Screening crystals that contain fluorine for a chosen band gap

Which of 10 crystals that contain fluorine has a band gap of 4.79 eV, within 0.30 eV? The search answers this by calculating one candidate at a time with r2SCAN+D3(BJ) in VASP 6.6.1. A prior relaxation with r2SCAN provided the structures for these calculations. The following table gives the mean atomic mass of each candidate, known beforehand.

| candidate | structure | mean atomic mass (u) |
|---|---|---|
| CaF2 | Pnma | 26.02 |
| Na2CuF4 | P2_1/c | 26.50 |
| K2CuF4 | P2_1/c | 31.10 |
| CaF2 | Pnnm | 26.02 |
| RbZnCO3F | P-6m2 | 32.84 |
| PbF2 | P4_12_12 | 81.73 |
| CaF2 | rutile | 26.02 |
| Ag2F | CdI2 type | 78.25 |
| InH3NF3 | Aem2 | 23.61 |
| CaF2 | fluorite | 26.02 |

Within crystals that contain fluorine, the band gap is mostly smaller where the mean atomic mass is higher. This rule from earlier results directs the search.

Ag2F is calculated first. It gives 0.00 eV.

The value is below the target. The next candidate should have a lower mean atomic mass. RbZnCO3F has 32.84 u, and it gives 1.68 eV.

The result is too low. So the search turns to a lower mean atomic mass. The choice is InH3NF3, at 23.61 u. Its result is 5.08 eV.

This is within the tolerance. This crystal is the one sought.